## Screening crystals of space group P4/nmm by density of states near the Fermi level

Our target is a density of states near the Fermi level of 1.1 states/eV per atom, within 0.1 states/eV per atom, among 9 crystals of space group P4/nmm. The density of states near the Fermi level is calculated one crystal at a time with PBE+D3(BJ) in GPAW.

Here is the volume per atom for each candidate, taken from earlier calculations.

```
candidate,volume per atom (Å³)
NiS,15.6
PbSO,17.2
FeS,15.6
NaAlSi,20.0
SiSnTe,23.8
Ta2Se,18.2
Fe2TeSe,18.9
GaAuSe2,20.0
FeTe,20.4
```

Earlier results for crystals of space group P4/nmm show that those with a larger volume per atom mostly have a lower density of states near the Fermi level. We use this to guide the choice.

We begin with SiSnTe, which gives 0.4 states/eV per atom.

The value is too low. Going to a smaller volume per atom, the next candidate is PbSO at 17.2 Å³, giving 0.7 states/eV per atom.

Too low, so we move to a smaller volume per atom and try NiS (15.6 Å³), which gives 1.1 states/eV per atom.

This is the crystal we were looking for, found after three runs.